To find the biaxial strain in the (010) plane that gives LuScSi2O7 (C2) an in-plane stress of -2.2 GPa (within 0.4 GPa), I ran VASP with PBEsol at several settings. The calculations can only be done at -1.6, -0.8, +0.8 and +1.6 %, so those are the values to pick from.

The first run, at +0.8 %, gave 2.2 GPa. We are too high at this point. It is known that more stretching needs more tensile stress. That points to -0.8 %, which gives -2.2 GPa. This lies within the tolerance of the target. The search took two runs.